The task is to find the biaxial strain in the (0001) plane that brings the density of TiMoN2 (P-6) to 6.426 g/cm³, within 0.030 g/cm³, using PET-OMat-S in UPET. Our options for the calculation are 0, +1.5, +3 and +4.5 %. Any answer has to be one of these.

We start at 0 % and get 6.777 g/cm³.

Here is the reasoning. The value is too high, and stretching a crystal usually lowers its density. Following that, we pick +3 % and get 6.481 g/cm³.

We moved toward the target but fell short. Continuing in the same direction to +4.5 % gives 6.338 g/cm³.

Here the target, 6.426 g/cm³, is bracketed by +3 % and +4.5 %, and there is nothing available in between. Neither result is close enough. +3 % comes nearest, at 6.481 g/cm³. Interpolating linearly, the target would sit at roughly +3.6 %.